For AgBiO3 (R-3), the aim is a mean nearest-neighbour distance of 2.162 Å, within 0.001 Å, and the biaxial strain in the (0001) plane needed for it is sought through calculations with PBEsol in VASP 6.6.1. Runs could be performed at -2.4, -1.6, -0.8 and 0 % and at no other settings.

The search begins at 0 %, which gives 2.172 Å. Here the value was too high, and stretching a crystal usually moves its atoms apart. The next setting chosen on that basis was -0.8 %, giving 2.167 Å. On a straight line through the two latest results, the target falls at about -1.60 %, and the run at -1.6 %, the nearest available setting, gives 2.162 Å. That result is within the tolerance, and no further runs were needed.